The aim is to find, among 12 crystals of space group I4/mmm, a crystal whose density comes to 7.76 g/cm³ within 0.40 g/cm³. The density of one candidate at a time is calculated with PET-MAD-S 1.6 in UPET. For every candidate, the mean atomic mass is known in advance and is listed in the following table.

```
candidate  mean atomic mass (u)
LaNi2Ge2                   80.3
K2PdH4                     26.9
K2Na3Br5                   54.7
SrCa2F6                    31.3
Sn3Te2Se                  115.1
Zn3Te2S                    80.6
Ag3Pt                     129.7
Al                         27.0
SnPb4Se5                  134.2
Al4CuW                     59.2
Hf2Zn                     140.8
CaPb2Cl6                   74.1
```

Earlier results for crystals of space group I4/mmm show that those with a higher mean atomic mass mostly have a higher density, and this guided the choice of candidates.

The search begins with CaPb2Cl6, and the calculation gives 4.15 g/cm³.

That result is too low, so the next candidate is a crystal with a higher mean atomic mass: Sn3Te2Se, whose mean atomic mass is 115.1 u. It gives 6.18 g/cm³.

The result is too low. A crystal with a higher mean atomic mass is chosen next, namely SnPb4Se5, with 134.2 u, and the calculation gives 7.64 g/cm³.

That result matches the target of 7.76 g/cm³, so this crystal is the one that was sought.